The question is which of 9 crystals of space group P-3m1 has an elastic constant C11 of 55.0 GPa, to within 2.0 GPa. The elastic constant C11 is calculated for one candidate at a time with SIESTA at the LDA level.

Previous calculations provide the mean nearest-neighbour distance for all of the candidates. These values are given below.

| candidate | mean nearest-neighbour distance (Å) |
|---|---|
| CaPb2Bi2 | 3.22 |
| Sn3Te2Se | 3.07 |
| PtPb2 | 2.77 |
| Mg2CdBi2 | 2.96 |
| BaNa2S2 | 2.85 |
| Mg3Sb2 | 2.86 |
| BaLi2S2 | 2.55 |
| ReSeS | 2.42 |
| AlIn2As3 | 2.72 |

In earlier results for crystals of space group P-3m1, the mean nearest-neighbour distances and elastic constants C11 have mostly moved in opposite directions, a larger mean nearest-neighbour distance usually meaning a lower elastic constant C11. The selection follows this pattern. The first candidate is PtPb2, whose elastic constant C11 comes out at 77.3 GPa. This is too high, so a crystal with a larger mean nearest-neighbour distance is taken next: Mg2CdBi2, whose mean nearest-neighbour distance is 2.96 Å. It gives 56.2 GPa. The target of 55.0 GPa is matched to within the tolerance, and the search among the crystals stops here.